Calculations with r2SCAN in VASP determine the biaxial strain in its plane at which the electron affinity of SnSb2Te4 (single layer) comes to 4.38 eV, within 0.02 eV. The crystal structures were relaxed beforehand with PBE. Calculations are available only at -0.8, 0, +0.8 and +1.6 %.

At −0.8 %, the first result is 4.11 eV.

With the first run at an extreme setting giving too low a value, the search can continue on one side only. It continues with +0.8 %, which gives 4.37 eV.

The target 4.38 eV is met within the tolerance, which ends the search after two runs.